Among 11 crystals of three elements, one with an effective hole mass of 0.654 mₑ, within 0.040 mₑ, is sought. Calculations use r2SCAN+rVV10 in VASP 6.6.1, one candidate per run. The geometries used here come from an earlier relaxation with rev-vdW-DF2.

Known band gaps of the candidates, from earlier calculations, are as follows.

```
candidate          band gap (eV)
Ge3SnSe4 (Cc)              0.839
ZnSnO2 (Cmc2_1)            1.135
WMoSe4 (Pmma)              0.976
CuPb3O4 (I4mm)             1.290
HfPtS4 (P2/m)              0.880
W3MoSe8 (P-6m2)            1.005
BaSn3O4 (Cm)               0.961
W4Te5Se3 (P3m1)            0.735
InB2N3 (P6_3/mcm)          2.647
Ba2Bi2Se5 (P-3m1)          0.710
GeSn3Se8 (P2/m)            0.329
```

Earlier results for crystals of three elements show that a larger band gap mostly goes with a larger effective hole mass. This guides the choice among crystals of three elements. Candidate 1: W4Te5Se3. Result: 1.521 mₑ. The result is above the target, so the next candidate has a smaller band gap: GeSn3Se8, at 0.329 eV. It gives 0.633 mₑ. The target of 0.654 mₑ is met by this crystal, and the search stops here.